Matching a desired minimum direct gap within crystals that contain magnesium

Among 15 crystals that contain magnesium, the one with a minimum direct gap of 4.15 eV, within 0.10 eV, was sought. The minimum direct gap was calculated for one candidate at a time with PBE+D3 in VASP 6.6.1.

Earlier calculations have provided the formation energy for each candidate. These values are given below.

| candidate | structure | formation energy (eV/atom) |
|---|---|---|
| Mg4ZnO5 | Immm | −2.5352 |
| Mg3ZnS4 | Cmmm | −1.2979 |
| Mg3ZnO4 | Cmmm | −2.4606 |
| CaMg4O5 | Immm | −2.7986 |
| Mg3As2 | P-3m1 | −0.6533 |
| MgZn2O3 | P6_3mc | −1.8832 |
| Mg3Cd3Se5S | P3m1 | −0.9605 |
| Mg4HgO5 | Immm | −2.1910 |
| Mg3ZnSe4 | Cmmm | −1.0820 |
| Mg4CdO5 | Immm | −2.4104 |
| Mg3Sb2 | Pn-3m | −0.2468 |
| CaMgAsI | Pmm2 | −0.9529 |
| Mg3P2 | P-3m1 | −0.7087 |
| Mg3P2 | Pn-3m | −0.5260 |
| Mg3As2 | Pn-3m | −0.4765 |

In the search, use was made of the tendency, seen in earlier results for crystals that contain magnesium, of a higher formation energy to go mostly with a smaller minimum direct gap.

First, Mg3ZnS4 was calculated, yielding a minimum direct gap of 1.45 eV. Too low a result led to the choice of a crystal with a lower formation energy, namely CaMg4O5 (−2.7986 eV/atom), which yielded 4.18 eV. This crystal was therefore identified as the one sought, after two runs.